Finding a crystal with the wanted density among crystals of space group Imm2 that contain antimony

We search 13 crystals of space group Imm2 that contain antimony for one with a density of 4.6 g/cm³, within 0.1 g/cm³, and calculate each candidate in turn with PET-MAD-S 1.6+D3(BJ) in UPET. For each candidate we already know the mean atomic mass, as listed below.

| candidate | mean atomic mass (u) |
|---|---|
| TaNbSb2 | 129 |
| Al4BSb5 | 73 |
| Al5SbAs3P | 51 |
| Ga3SbAsP | 73 |
| In3SbAsP | 95 |
| In3Sb2As | 110 |
| Al3SbP2 | 44 |
| Al4GaSb5 | 79 |
| AlIn4Sb5 | 110 |
| Al2GaIn2Sb5 | 96 |
| Al3SbAsP | 51 |
| AlGaIn6Sb6P2 | 99 |
| Al3SbAs2 | 59 |

The choice of candidates follows earlier results for crystals of space group Imm2 that contain antimony, in which those with a higher mean atomic mass mostly show a higher density.

1. Our first calculation, for AlIn4Sb5, yields 5.5 g/cm³.
2. Since the value is too high, we try Al2GaIn2Sb5, which has a lower mean atomic mass (96 u). It gives 5.2 g/cm³.
3. Too high, so we pick Al4GaSb5, with a lower mean atomic mass of 79 u, and get 4.5 g/cm³.

The search therefore ends with this crystal as the one we are looking for.